We seek the share of Te replaced by Se for which the calculated volume per atom of ZnTe (zinc blende) equals 24.270 Å³ within 0.300 Å³. All runs use PET-MAD-S 1.6 in UPET. The admissible settings are 0, 25, 50, 75 and 100 %, and no values between them are computed.

The first run, at 0 %, gives 28.515 Å³. An extreme setting was used first, and the value it produced is above the target. Because no setting lies further out, the search proceeds inward to 25 %, which gives 26.998 Å³. From a linear estimate based on the last two runs, the target should be reached at roughly 70 %. The nearest available setting is 75 %, so the next run is made there. It gives 24.129 Å³. This meets the target of 24.270 Å³ within the tolerance. The search is complete.

All runs described above are collected in the following table in the order of execution.

\begin{tabular}{lr}
\hline
share replaced (\%) & volume per atom (Å³) \\
\hline
0 & 28.515 \\
25 & 26.998 \\
75 & 24.129 \\
\hline
\end{tabular}